# Finding the biaxial strain in the (0001) plane that gives Zn3CdHgS5 (R3m) the wanted in-plane stress

Target for Zn3CdHgS5 (R3m): an in-plane stress of -0.92 GPa, within 0.20 GPa. I change the biaxial strain in the (0001) plane and calculate each setting with PET-OMat-S in UPET. For this, I am restricted to runs at -1.6, -0.8, +0.8 and +1.6 %.

Starting at -1.6 %, I get -1.78 GPa. The current value is too low, and more stretching needs more tensile stress. That points me to +0.8 %, which came out at 0.86 GPa. A straight line through the last two runs reaches the target at about -0.82 %. The nearest setting available is -0.8 %, which gives -0.86 GPa. That matches -0.92 GPa within tolerance. Done.

The table below collects the runs from this entry in the order I ran them.

```
strain (%)  in-plane stress (GPa)
-1.6                        -1.78
0.8                          0.86
-0.8                        -0.86
```